Selecting from crystals with the half-Heusler structure by density

Among 13 crystals with the half-Heusler structure, we look for one whose density is 4.5 g/cm³, allowing 0.3 g/cm³. Each candidate's density is calculated in turn using SevenNet-0 in SevenNet.

What we know beforehand is the mean atomic mass of every candidate, listed here:

```
candidate  mean atomic mass (u)
KNaO                       26.0
InAgO                      79.6
VFeBi                     105.3
PdPtSi                    109.9
ScNiSb                     75.1
ScPdSb                     91.0
ZrNiSn                     89.5
ScHF                       21.7
LiAgS                      49.0
KNaSe                      47.0
ZrCoBi                    119.7
NiSiAs                     53.9
NbFeSb                     90.2
```

Since earlier results for crystals with the half-Heusler structure show that a higher mean atomic mass mostly comes with a higher density, we choose the next candidate with this in mind.

The first candidate is ScPdSb, whose density comes out at 7.0 g/cm³.

The value is too high. A lower mean atomic mass should help, so we take NiSiAs, whose mean atomic mass is 53.9 u, and obtain 6.0 g/cm³.

That is too high, so the next candidate should have a lower mean atomic mass: LiAgS, with 49.0 u, which gives 4.4 g/cm³.

This is the crystal we were looking for, so the search ends here after three runs.